### Searching crystals of space group P2/m for a given formation energy

This part of the data set asks which of 14 crystals of space group P2/m has a formation energy of −1.5931 eV/atom, within 0.1000 eV/atom. The formation energy is calculated for one candidate at a time with PBE in CP2K 2026.2. The search uses the mean atomic mass of each candidate, already known and given in this table.

| candidate | mean atomic mass (u) |
|---|---|
| NiCuSe2S2 | 57.4 |
| Nb2O5 | 38.0 |
| ReMoTe2C2 | 93.6 |
| TiAl4Mo | 42.0 |
| ZrHfNb2O8 | 48.6 |
| Nb2Se5 | 83.0 |
| Nb2S5 | 49.4 |
| HfTiNb2N4 | 58.5 |
| CaMgZn4As4 | 62.6 |
| CdCuF3 | 46.6 |
| TaNbMo2 | 116.4 |
| Ti3Al6Ni2W | 50.6 |
| Sc5InN6 | 35.3 |
| HfTiRu2O8 | 46.4 |

Among crystals of space group P2/m, earlier results suggest that a higher mean atomic mass mostly goes with a higher formation energy. The search uses this to choose the next candidate.

The search starts with TaNbMo2, whose formation energy turns out to be −0.0915 eV/atom. That is above the target. The next candidate therefore has a lower mean atomic mass: Nb2Se5, at 83.0 u, which gives −0.4077 eV/atom. To bring the result down, the search picks a crystal with a lower mean atomic mass: NiCuSe2S2 (57.4 u). It gives −0.1448 eV/atom. Against the rule of thumb, the result moved away from the target with NiCuSe2S2. The mean atomic mass does not account for everything, so the search goes on. To bring the result down, the search picks a crystal with a lower mean atomic mass: Sc5InN6 (35.3 u). It gives −1.5846 eV/atom. This crystal fits the search, and no further candidates are needed.